Picking from crystals of three elements a crystal with the right density

To find a crystal with a density of 4.78 g/cm³ (within 0.20 g/cm³) among 11 crystals of three elements, I ran WC calculations in SIESTA 5.4.2, one candidate after another.

The mean atomic mass of each candidate, which was already available, is shown in the table that follows.

| candidate | mean atomic mass (u) |
|---|---|
| In2Ag9Sn (P-3m1) | 109.93 |
| ScVSi2 (Pmn2_1) | 38.02 |
| HfNb5N6 (Cmmm) | 60.59 |
| CaHBr (P6_3/mmc) | 40.33 |
| BaMnSb2 (I4/mmm) | 108.95 |
| Cu3AgI4 (P-43m) | 100.76 |
| LaSc3N (Pm-3m) | 57.56 |
| AlGaO3 (C2/m) | 28.94 |
| Ag3Au3Sn2 (Pmm2) | 143.99 |
| Zn2TeSe (R3m) | 84.33 |
| NbVC (P3m1) | 51.95 |

For crystals of three elements, previous results suggest that where the mean atomic mass is higher, the density is mostly higher too. I let that guide the search.

For Cu3AgI4, the first candidate, the density came out as 5.97 g/cm³.

Too high, so I moved to a crystal with a lower mean atomic mass, namely Zn2TeSe (84.33 u), which gave 5.43 g/cm³.

Fitting a straight line to the last two results gives a mean atomic mass of 64.55 u or so for the target. Among the rest, HfNb5N6 is closest at 60.59 u, and its value came to 9.31 g/cm³.

HfNb5N6 went the wrong way, contrary to the rule of thumb, which shows that the mean atomic mass is not the whole story. With the result too high, I turned to AlGaO3, which has a lower mean atomic mass (28.94 u), and obtained 4.71 g/cm³.

This crystal fits the target, so no further candidates needed checking.